The goal is to find the strain along [0001] under uniaxial stress that gives ZnHgS2 (P3m1) a transverse strain of −0.420 %, within 0.060 %. Calculations with PW91 in SIESTA 5.4.2 are used for this. We were limited to runs at -1.6, -0.8, +0.8 and +1.6 %.

The first run, at −0.8 %, gives 0.291 %. So far the result is too high. Since a crystal that is stretched in one direction usually shrinks across it, the next setting should be +1.6 %. The run with +1.6 % gives −0.608 %.

A linear estimate from the last two runs puts the target near +1.10 %. The closest setting I can use is +0.8 %. The result there is −0.298 %. The target of −0.420 % cannot be met with the available settings. It lies between the results of the neighbours +0.8 % and +1.6 %. Both results are outside the tolerance. The nearest is +0.8 %, at −0.298 %. The target would be reached at about +1.11 % on a straight line between them.

The next table summarizes the runs. Each row is one run, in the order it was made.

```
strain (%)  transverse strain (%)
−0.8                        0.291
1.6                        −0.608
0.8                        −0.298
```